In this section I try to find which of 13 crystals of four elements has a degree of spin polarisation near the Fermi level of 92.8 % to within 2.0 %, calculating the degree of spin polarisation near the Fermi level of one candidate after another with SCAN in VASP 6.6.1. For the structures, I used geometries that had been relaxed earlier with r2SCAN. Each candidate is listed below together with its mean atomic mass, which was known in advance.

```
candidate  structure  mean atomic mass (u)
LaAl2FeO6     P4/mmm                  34.5
Ba2CoMoO6      Fm-3m                  52.6
FeRuBi2O6       C2/m                  67.1
TiVPb2O6      P4/mmm                  60.9
Zr2HfVN4        C2/m                  58.5
Ba2TiVO6      P4/mmm                  46.9
Sr2TaFeO6     P4/mmm                  50.8
LaTiAl2O6     P4/mmm                  33.7
Ca2TiVO6      P4/mmm                  27.5
KLaRu2O6      P4/mmm                  47.6
MnCoPdPt        Pmmm                 103.8
NbFePb2O6     P4/mmm                  65.9
VInAgF6        F-43m                  43.1
```

Among crystals of four elements, previous results suggest that when the mean atomic mass is higher, the degree of spin polarisation near the Fermi level is mostly lower, so this relation was used to select candidates.

1. Starting with NbFePb2O6, the degree of spin polarisation near the Fermi level comes out as 62.1 %.
2. The result is too low, which points to a lower mean atomic mass. The next candidate is therefore VInAgF6, with a mean atomic mass of 43.1 u, and it gives 100.0 %.
3. From a linear estimate based on the last two results, the target lies at a mean atomic mass of about 47.4 u. I therefore chose KLaRu2O6, the nearest remaining candidate with 47.6 u, which gives 92.4 %.

As this falls within the allowed deviation from 92.8 %, this crystal is the one that was sought, and the search stopped here.